Matching a target formation energy within crystals that contain lanthanum

Which of these 11 crystals that contain lanthanum reaches a formation energy of -2.5676 eV/atom (within 0.0200 eV/atom)? We check one candidate after another with RPBE calculations in VASP.

We start from the volume per atom of the candidates, which earlier calculations have already provided.

```json
[
  {"candidate": "NaLaO2", "structure": "I4_1/amd", "volume per atom (Å³)": 17.162},
  {"candidate": "LaLuAl2O6", "structure": "R32", "volume per atom (Å³)": 10.917},
  {"candidate": "LaFe2BiO6", "structure": "R3", "volume per atom (Å³)": 13.048},
  {"candidate": "LaAl2BiO6", "structure": "R32", "volume per atom (Å³)": 11.379},
  {"candidate": "LaTaO4", "structure": "P-4m2", "volume per atom (Å³)": 13.148},
  {"candidate": "LaLu2YO6", "structure": "P4/mmm", "volume per atom (Å³)": 15.203},
  {"candidate": "LaYAl2O6", "structure": "R32", "volume per atom (Å³)": 11.052},
  {"candidate": "LaScAl2O6", "structure": "R32", "volume per atom (Å³)": 10.775},
  {"candidate": "Na2LaLuO4", "structure": "I-4m2", "volume per atom (Å³)": 15.194},
  {"candidate": "LaYAl2O6", "structure": "P4/mmm", "volume per atom (Å³)": 10.899},
  {"candidate": "LaYTi2O6", "structure": "Fm-3m", "volume per atom (Å³)": 12.387}
]
```

To choose among the candidates, we lean on earlier results for crystals that contain lanthanum. In those, a larger volume per atom mostly came with a higher formation energy.

The first candidate, LaYAl2O6 (R32), gives -3.0906 eV/atom. That is too low, so we pick a crystal with a larger volume per atom next: LaTaO4, whose volume per atom is 13.148 Å³. It gives -2.7271 eV/atom. Too low, so the next candidate should have a larger volume per atom. We take Na2LaLuO4 (15.194 Å³) and get -2.6239 eV/atom. To bring the value up, we choose a crystal with a larger volume per atom, namely LaLu2YO6 (15.203 Å³). The result is -2.8938 eV/atom. The result for LaLu2YO6 moved away from the target, against the rule of thumb, so the volume per atom is not all that counts here. We carry on with the search. Since that falls short, we go for a larger volume per atom. NaLaO2, with a volume per atom of 17.162 Å³, gives -2.5784 eV/atom. NaLaO2 meets the target with -2.5784 eV/atom, close enough to -2.5676 eV/atom. That took five runs.